We look for a crystal among 12 crystals of space group Imma that contain sulfur whose volume per atom is 26.284 Å³, to within 0.400 Å³. Each candidate is calculated in turn with MACE-MPA-0, using MACE.

The mean atomic mass of each candidate is already known and is listed in the following table.

\begin{tabular}{lr}
\hline
candidate & mean atomic mass (u) \\
\hline
ZrCrAgS4 & 54 \\
Al2CdS2O2 & 37 \\
ZrSnS4 & 56 \\
HfSnS4 & 71 \\
LiVGaS4 & 37 \\
TiSnS4 & 49 \\
PbSnS2 & 98 \\
MgZnGeS4 & 42 \\
Ca3GeS & 45 \\
TaNbS5 & 62 \\
TiCrAgS4 & 48 \\
Pb2SeS & 131 \\
\hline
\end{tabular}

Among crystals of space group Imma that contain sulfur, a higher mean atomic mass has mostly gone together with a larger volume per atom in earlier results. The search uses this as a guide.

We start with TiCrAgS4, which gives 19.638 Å³. That is below the target, so we choose PbSnS2, whose mean atomic mass of 98 u is higher. It gives 26.170 Å³. This is the crystal that was looked for, so the search ends here.